### Setting the in-plane stress of TaNb3As2P2 (Cm) through adjustment of the biaxial strain in the (001) plane

For TaNb3As2P2 (Cm), the biaxial strain in the (001) plane is sought at which the in-plane stress equals 3.30 GPa within 0.60 GPa. The search uses r2SCAN as implemented in VASP. The set of permitted settings is limited to -2, -1, +1 and +2 %, and any run must use one of these.

The search begins at -1 %, where the value is -3.05 GPa. It is known that more stretching needs more tensile stress. With the present value too low, the search therefore moves to +2 %, which returns 5.62 GPa. The last two points, joined by a straight line, meet the target at around +1.2 %. Taking the nearest available setting, +1 %, the result is 2.90 GPa. The result is within tolerance, which concludes the search.